We want to know at which biaxial strain in the (0001) plane the density of VWSe2S2 (P3m1) reaches 7.154 g/cm³, within 0.020 g/cm³. We answer this with PBE+D3(BJ) calculations in GPAW. Runs are available at -2, -1, 0, +1 and +2 % and at no other settings.

We begin at 0 % and obtain 6.931 g/cm³.
The value obtained so far is too low. Since stretching a crystal usually lowers its density, the next run uses −1 %, which gives 7.042 g/cm³.
At −2 %, the available setting closest to the linear estimate of −2.0 % from the last two runs, the result is 7.158 g/cm³.
This is within the tolerance, so the search is complete.